# Notes on share of Cl replaced by Br and the target band gap of HgGeCl6 (single layer)

The band gap of HgGeCl6 (single layer) should come to 1.91 eV (tolerance 0.05 eV). The share of Cl replaced by Br is varied, and each setting is calculated with PBE+D3 in VASP. Before these calculations, all structures had been relaxed using PBEsol. Calculations are limited to 0, 16.7, 50, 83.3 and 100 %.

The first setting tried is 0 %, which gives 2.53 eV.
Too high on the first run, which already used an extreme setting. The remaining choices all lie on one side. Trying 16.7 %: 2.24 eV.
Straight-line estimate: 36 %. The run at 50 %, nearest to it, yields 1.93 eV.
Close enough to 1.91 eV. Stopped after three runs.